For HfSn3O8 (Cmmm), the band gap depends on the pressure. The search seeks a band gap of 1.54 eV, within 0.01 eV. The calculations use VASP 6.6.1 with SCAN. The geometries come from an earlier relaxation with r2SCAN. The possible settings are 0, 1.5, 3 and 4.5 GPa. Values between them were not calculated.

A first calculation at 0 GPa yields 1.49 eV.

A result that is too low at an extreme setting leaves settings on one side only. The search therefore continued with 3 GPa. This run gave 1.59 eV.

A linear estimate from the last two runs puts the target near 1.5 GPa. The closest setting is 1.5 GPa, which gives 1.54 eV.

This is close enough to the target. The search took three runs in all.